Finding the pressure that gives SeC2S2N2 (Pnma) its wanted band gap

For SeC2S2N2 (Pnma), we search for the pressure that brings the band gap to 4.319 eV, within 0.020 eV. Each run uses G0W0@HSE06 in VASP. A relaxation with r2SCAN+D3(BJ) precedes these calculations and supplies the structures. Only the settings 0, 0.5, 1 and 1.5 GPa are available for a run, and the search stays within them.

A first run at 0 GPa returns 4.657 eV. The search starts at the end of the available range, but the value there is too high. As a result, every remaining candidate lies on one side, and 0.5 GPa comes next. It yields 4.524 eV. The last two runs, joined by a straight line, point to about 1.27 GPa. At 1.5 GPa, the nearest available setting, we find 4.325 eV. That is close enough to the target of 4.319 eV, and the search ends here.

The table lists each of these runs in turn, from first to last.

| pressure (GPa) | band gap (eV) |
|---|---|
| 0 | 4.657 |
| 0.5 | 4.524 |
| 1.5 | 4.325 |